Screening crystals that contain sulfur for a given minimum direct gap

Using GPAW with HSE06@PBE, we calculate the minimum direct gap of one candidate at a time until one of the 12 crystals that contain sulfur comes within 0.080 eV of 1.378 eV. The structures used here had already been relaxed with another method, PBE.

For every candidate we already know the mean atomic mass, as the following table shows.

| candidate | mean atomic mass (u) |
|---|---|
| NaReS4 (I4_1/amd) | 56.2 |
| CdS (NiAs type) | 72.2 |
| SrIn2S4 (Cccm) | 63.6 |
| Zn7HgS8 (P3m1) | 57.2 |
| NaS2 (I-42d) | 29.0 |
| MgZn3S4 (Pmm2) | 43.6 |
| Ag6TeSCl2 (C2) | 87.8 |
| LaInS3 (P3m1) | 70.0 |
| Rb2S3 (Cmc2_1) | 53.4 |
| TaNbS5 (Cm) | 62.0 |
| NaBS2 (R3m) | 24.5 |
| SnPb2SeS2 (P3m1) | 112.7 |

The search is guided by a trend seen in earlier results for crystals that contain sulfur, where a higher mean atomic mass mostly goes with a smaller minimum direct gap. For LaInS3, our first candidate, the calculation gives 2.247 eV. Since we are above the target, we move to a higher mean atomic mass. The candidate is Ag6TeSCl2 (87.8 u), and it gives 1.407 eV. This result agrees with 1.378 eV within the tolerance, and the search ends with this crystal after two runs.